**Target volume per atom: a search over crystals of space group Pm**

Target: a volume per atom of 16.9 Å³, within 0.6 Å³. Candidates: 13 crystals of space group Pm. Each is calculated with PBEsol in VASP, one at a time.

For each candidate, the mean atomic mass is known in advance. The values are:

```
candidate,mean atomic mass (u)
Na8Tl2Br2Cl3F5,47.7
Ga5InSb2As4,83.9
Ti2Ta2Si3Ge,76.8
CoNi3Si2Ge2,54.6
Ti2NiWSi4,56.3
Cu3Ag9Sn4,102.3
LaLuAl2O6,46.4
Si3Ge11Sn2,70.0
In3CuAg2Sn2,107.6
GaIn3SbAs3,95.1
Hf2TiCN2,74.1
Ni2IrMoSi4,64.7
Zn2Hg4Te3SeS2,121.6
```

For crystals of space group Pm, a higher mean atomic mass mostly goes with a larger volume per atom. The choice of candidate follows this.

1. We start with Hf2TiCN2, which gives 11.0 Å³.
2. This is too low. A crystal with a higher mean atomic mass is next: Cu3Ag9Sn4, with 102.3 u. It gives 17.1 Å³.

This crystal matches the target. No further candidates are needed.